Task: pick out, from 14 crystals that contain potassium, one with an elastic constant C11 of 38 GPa (within 9 GPa). The elastic constant C11 comes from MACE-MPA-0 runs in MACE 0.3.16, one crystal per run.

Below is the formation energy for each candidate. These values come from earlier calculations.

```
candidate	structure	formation energy (eV/atom)
KNb2BiO6	Fm-3m	-2.2032
K3PtO2	P4_2/mnm	-1.0885
K2TaNbO6	P4/mmm	-2.7037
KNa2AgO2	I4mm	-1.0916
KLi2PS4	I-42m	-0.9771
K2Ca2BiAs	P4mm	-0.7700
KLiNbBiO6	R3	-1.8893
KMg9Co2	P6/mmm	0.1136
Cs2KScH6	Fm-3m	-0.3566
KNaTaNbO6	R3	-2.6848
KLaHfO4	P4/nmm	-3.2564
KCrS2	R-3m	-0.9418
KBiO3	R-3	-1.3533
KRu2S6	Fd-3m	-0.1936
```

Earlier results for crystals that contain potassium show a pattern. Those with a higher formation energy mostly have a lower elastic constant C11. This guides our choice.

Start with K3PtO2. The calculated elastic constant C11 is 56 GPa. The result is above the target. We move to KLi2PS4, with a higher formation energy of -0.9771 eV/atom. Its result is 55 GPa. A higher formation energy should bring the value down. So we try K2Ca2BiAs, at -0.7700 eV/atom. The result is 44 GPa. The search ends here. This crystal is the one.